# Looking among crystals of space group R3m that contain selenium for one with the wanted maximum zone-centre phonon frequency without LO shift

The task is to pick out, from 12 crystals of space group R3m that contain selenium, a crystal whose maximum zone-centre phonon frequency without LO shift is 184 cm⁻¹ within 6 cm⁻¹. Each candidate is calculated in turn with MACE-MPA-0, using MACE.

Below, each candidate is listed with its mean atomic mass, which was known beforehand.

\begin{tabular}{lr}
\hline
candidate & mean atomic mass (u) \\
\hline
CuGeAsSe & 72.5 \\
ZnPbSeS & 95.9 \\
ZnAlAsSe & 61.6 \\
Mn2Hg2SeS3 & 85.8 \\
BaHfSe2 & 118.4 \\
Mg5Te4Se & 71.1 \\
Cd2SeS & 84.0 \\
Mg6CdTe5Se2 & 75.3 \\
RbSe3Br & 80.5 \\
Na2Li2SeO & 25.8 \\
Mg4PbTe4Se & 89.4 \\
Mn2TeSe & 79.1 \\
\hline
\end{tabular}

In earlier results for crystals of space group R3m that contain selenium, the ones with a higher mean atomic mass were mostly the ones whose maximum zone-centre phonon frequency without LO shift was lower, and that guided the order of the search.

1. First came CuGeAsSe. Its maximum zone-centre phonon frequency without LO shift came out at 256 cm⁻¹.
2. The value is too high, so the next choice was Mg4PbTe4Se, whose mean atomic mass is higher at 89.4 u. It came out at 262 cm⁻¹.
3. Here the rule of thumb failed: Mg4PbTe4Se moved the result away from the target. Other things besides the mean atomic mass play a part, and the search went on. Since the result is above the target, I moved to a higher mean atomic mass and took BaHfSe2 (118.4 u), which gave 184 cm⁻¹.

Since that is close enough to 184 cm⁻¹, this crystal is the one the search was meant to find, and the search ends after three runs.